Out of 13 crystals of space group R3m, which one has a density of 4.10 g/cm³, to within 0.30 g/cm³? I calculated the candidates one by one with SevenNet-l3i5 in SevenNet.

Each candidate's mean atomic mass is known beforehand and shown below.

```
candidate    mean atomic mass (u)
Mg2CuGeO4                   31.10
Al2Cd4CuIr                  94.92
Hf4CrCN4                    83.40
CuSbSeO                     70.07
TiTaSiC                     67.23
YB3C3                       22.48
AlGaIn2As4                  78.25
Ag3Au3Sn2                  143.99
Zn2AlInP2S2                 49.83
ScAl2Ga2N5                  30.84
GaInCdO4                    51.56
Al5As3P2                    42.16
ScZnGaO4                    34.87
```

To choose the next candidate, it helps that for crystals of space group R3m a higher mean atomic mass has mostly gone with a higher density in earlier results.

The first candidate is Ag3Au3Sn2, with a density of 12.09 g/cm³. That is too high, so the next candidate should have a lower mean atomic mass: GaInCdO4, with 51.56 u. It gives 6.43 g/cm³. The value is above the target. A crystal with a lower mean atomic mass is needed, so I took YB3C3 (mean atomic mass of 22.48 u), and it gives 3.85 g/cm³. With this result the crystal counts as a match for 4.10 g/cm³, and no further candidates need to be checked.